The aim is to determine the thickness of a film with (110) faces at which the band gap of SrCaSbI (P4/mmm) reaches 0.440 eV to within 0.030 eV. The question is addressed through calculations with PBE+D3(BJ) in Quantum ESPRESSO. The crystal structures used in these calculations had previously been relaxed with PBEsol. Runs were possible at 6.6, 9.9, 13.2 and 16.5 Å only, and the discussion below is confined to these settings.

A first run is made at 13.2 Å, yielding 0.361 eV. The value lies below the target. To establish the direction of the dependence, the calculation is repeated at 6.6 Å, where the result is 0.844 eV. With the target bracketed by the runs at 6.6 Å and 13.2 Å, the next setting, 9.9 Å, is taken from between them. It yields 0.453 eV. As this value is within the tolerance of the target, the search is concluded, having required three runs in total.

The runs described above are collected in the table below, in the order in which they were carried out.

```json
[
  {"thickness (Å)": 13.2, "band gap (eV)": 0.361},
  {"thickness (Å)": 6.6, "band gap (eV)": 0.844},
  {"thickness (Å)": 9.9, "band gap (eV)": 0.453}
]
```